# CdO (CsCl type): determination of the pressure that yields a target volume per atom

It is to be determined at which pressure the volume per atom of CdO (CsCl type) reaches 11.87 Å³, within 0.04 Å³. This is answered by calculations with r2SCAN-L in VASP. No setting other than 0, 3, 6 and 12 GPa can be used in a run.

At 0 GPa, a value of 12.37 Å³ is obtained in the first run.
So far the result is too high. It is known that pressure lowers the volume per atom. The search is therefore moved to 3 GPa, and 12.12 Å³ is obtained.
The last two runs are joined by a straight line, which meets the target at roughly 6.0 GPa. A run at 6 GPa, the nearest available setting, yields 11.90 Å³.
This is within the tolerance around the target of 11.87 Å³, and the search is ended after three runs.